We look for a formation energy of -0.6289 eV/atom, within 0.0800 eV/atom, among 10 crystals that contain hafnium. The formation energy is calculated with PBEsol in GPAW, one candidate at a time.

Earlier calculations give the mean nearest-neighbour distance of each candidate. Here they are.

| candidate | structure | mean nearest-neighbour distance (Å) |
|---|---|---|
| ZrHfTi2Si8 | Cm | 2.5244 |
| HfCo6Si6 | P6/mmm | 2.3569 |
| HfRuPb2O6 | Fm-3m | 2.1444 |
| CaHfSnPbO6 | Pmm2 | 2.1174 |
| Na2HfMoO6 | R3 | 2.0159 |
| HfTiPb2O6 | Fm-3m | 2.1434 |
| SrHfAl2O6 | P4/mmm | 1.9787 |
| YHfC2 | R-3m | 2.3647 |
| HfTa2C3 | Cmcm | 2.2263 |
| HfSi3Ge3C | Pmm2 | 2.1829 |

Earlier results for crystals that contain hafnium link the two properties: a larger mean nearest-neighbour distance mostly comes with a higher formation energy. This holds for crystals that contain hafnium, and we use it to guide the choice.

First up is HfTiPb2O6, with a formation energy of -2.4345 eV/atom. That is too low. So next we pick a crystal with a larger mean nearest-neighbour distance: YHfC2, at 2.3647 Å. It gives -0.5117 eV/atom. A straight line through the last two results puts the target at a mean nearest-neighbour distance of about 2.3512 Å. Of the crystals left, HfCo6Si6 comes nearest, at 2.3569 Å. It gives -0.6615 eV/atom. That is close enough to -0.6289 eV/atom. This crystal is the one we wanted.